At which pressure does the lattice parameter a of Si3SnO8 (C2/m) reach 8.48 Å, within 0.01 Å? Calculations with WC in SIESTA answer this question. At present, runs can be set up at 0, 3, 6 and 9 GPa only.

Starting at 0 GPa, the calculation yields 8.58 Å.

Because pressure usually shortens the lattice parameters, a value that is too high calls for a move toward 3 GPa. The run there gives 8.53 Å.

Drawing a straight line through the last two results puts the target near 6.0 GPa, so the next run is at 6 GPa. It gives 8.49 Å.

This lies within the tolerance, and the search ends here.

The table below gives every run in the order of execution.

```
pressure (GPa)  a (Å)
0                8.58
3                8.53
6                8.49
```